# Screening crystals of space group R-3m for a chosen longitudinal speed of sound

We search 10 crystals of space group R-3m for one with a longitudinal speed of sound of 8.8 km/s, within 0.1 km/s. Each candidate is calculated separately with SevenNet-l3i5 in SevenNet.

Known values of the mean atomic mass for the candidates:

```
candidate   mean atomic mass (u)
Mg2Al3GaO8                  23.4
LiAlTe2                     72.3
Co2Ni2Pd                    68.3
Cu3Ag2                      81.3
Fe6SiSn                     60.2
Hg6Sb3As                   164.4
Zr2CO                       52.6
MnCdO2                      49.8
MgPtO2                      62.8
MgZnO2                      30.4
```

Earlier results show a trend for crystals of space group R-3m. A higher mean atomic mass usually comes with a lower longitudinal speed of sound. We choose candidates with this in mind. First candidate: MnCdO2, with 5.2 km/s. Below target. Mg2Al3GaO8 has a lower mean atomic mass, 23.4 u, and gives 8.7 km/s. That is the crystal we were after. The search ends.